For AlIn2Sb2As (Imm2), the pressure is sought at which the lattice parameter b comes to 13.22 Å within 0.02 Å. The runs use PBE in VASP 6.6.1. Calculations are available only at the following settings: 0, 1.5, 3 and 4.5 GPa.

At 4.5 GPa, the first run yields 13.12 Å. The value so far is too low. Since pressure usually shortens the lattice parameters, the next run uses 1.5 GPa, which gives 13.35 Å. A linear estimate from the last two runs points to about 3.2 GPa. The closest setting available is 3 GPa, which gives 13.23 Å. This is within the tolerance, which ends the search after three runs.